### Finding a wanted minimum optical phonon frequency among crystals of space group P2/c

Among 10 crystals of space group P2/c, one is sought whose minimum optical phonon frequency equals 112.12 cm⁻¹ within 3.00 cm⁻¹. Each candidate is calculated in turn with r2SCAN in the unnamed code.

Values of the mean nearest-neighbour distance for the candidates are known from earlier calculations and are collected below.

```
candidate  mean nearest-neighbour distance (Å)
ScTaO4                                   1.952
GdTaO4                                   1.982
ScNbO4                                   1.942
NbInO4                                   1.955
ZrTiO4                                   1.950
ZrHfO4                                   2.062
LaTaO4                                   2.003
MgWSe4                                   2.459
YTaO4                                    1.974
AgAuTe4                                  2.711
```

In earlier results for crystals of space group P2/c, those with a larger mean nearest-neighbour distance mostly had a lower minimum optical phonon frequency. The search relies on this trend when choosing candidates. The first candidate is YTaO4, whose minimum optical phonon frequency comes out as 119.57 cm⁻¹. This is too high, so the next candidate should have a larger mean nearest-neighbour distance: ZrHfO4, with 2.062 Å. It gives 112.96 cm⁻¹. This crystal meets the target of 112.12 cm⁻¹ within the tolerance, and the search ends after two runs.